# Finding the pressure that gives WSi2 (I4/mmm) the wanted lattice parameter a

Question: which pressure brings the lattice parameter a of WSi2 (I4/mmm) to 3.201 Å, within 0.004 Å? We use SevenNet-0 calculations in SevenNet to find out. Pick the setting from this list: 0, 4, 8, 12 and 16 GPa. Other values cannot be run.

The search starts at 12 GPa, with a result of 3.159 Å. So far the result is too low. We use a known fact here: pressure usually shortens the lattice parameters. This points to 8 GPa, which gives 3.178 Å. A linear estimate from the last two runs gives about 3.2 GPa. The nearest setting available is 4 GPa. There we get 3.201 Å. This lies within the tolerance. The search took three runs.